For Ti3MoCN (Imm2), the strain along [010] under uniaxial stress is sought at which the uniaxial stress equals 8.4 GPa, within 0.9 GPa. Calculations with r2SCAN, carried out in VASP 6.6.1, provide the answer. Calculations can be performed only at the following settings: -3, -1.5, +1.5 and +3 %.

The initial run is made at -1.5 %. It gives -5.1 GPa. At this stage the result is too low. It is known that more stretching needs more tensile stress, and the search therefore moves to +1.5 %, where the value is 4.8 GPa. On a linear estimate from the preceding two runs, the target should be met near +2.6 %. The next run is at +3 %, the nearest setting available, and gives 8.9 GPa. The result is thus close enough to the target, and the search is complete after three runs.